A crystal with a target shear modulus among crystals of four elements

Here the goal is a shear modulus of 35.61 GPa, to within 6.00 GPa, among 13 crystals of four elements. I did the calculations one by one with PET-OMat-S in UPET. I collected the mean nearest-neighbour distance of the candidates from earlier calculations in this table:

<table>
<tr><th>candidate</th><th>structure</th><th>mean nearest-neighbour distance (Å)</th></tr>
<tr><td>TiNbMo2O10</td><td>P4mm</td><td>1.7738</td></tr>
<tr><td>Ti2ZnNiO6</td><td>R3</td><td>1.9167</td></tr>
<tr><td>Na2In3Sn2Pb</td><td>Pmmm</td><td>3.3448</td></tr>
<tr><td>Cd2Fe3Ni3C2</td><td>P4mm</td><td>2.0809</td></tr>
<tr><td>CoNi2Cu2Rh</td><td>Pmm2</td><td>2.4893</td></tr>
<tr><td>Al6BiSbAs4</td><td>C222</td><td>2.5424</td></tr>
<tr><td>HfTi2Nb3C6</td><td>C2/m</td><td>2.2000</td></tr>
<tr><td>Hf5P2CN2</td><td>Cm</td><td>2.2961</td></tr>
<tr><td>HfTi4C2N3</td><td>R3m</td><td>2.1619</td></tr>
<tr><td>Sn6Te3Se2S</td><td>C2/m</td><td>3.0319</td></tr>
<tr><td>ZrTiW2Si4</td><td>Pmm2</td><td>2.5938</td></tr>
<tr><td>Na3SbSe2S2</td><td>Fmm2</td><td>2.6154</td></tr>
<tr><td>Si4Ge3SnC8</td><td>R3m</td><td>1.9250</td></tr>
</table>

In earlier results for crystals of four elements, the ones with a larger mean nearest-neighbour distance mostly had a lower shear modulus, which is what I used here. First I calculated Si4Ge3SnC8 and got 144.85 GPa. This is too high, so a crystal with a larger mean nearest-neighbour distance is next: Na3SbSe2S2, with 2.6154 Å. It gives 8.75 GPa. A linear estimate from the last two results gives a mean nearest-neighbour distance of roughly 2.4791 Å, so I went with CoNi2Cu2Rh (2.4893 Å), the closest left, and got 71.93 GPa. Linearly, the last two results point to a mean nearest-neighbour distance of about 2.5618 Å. The nearest remaining crystal is Al6BiSbAs4 with 2.5424 Å. It comes out at 33.52 GPa. That matches 35.61 GPa, so this is the crystal I was after, found in four runs.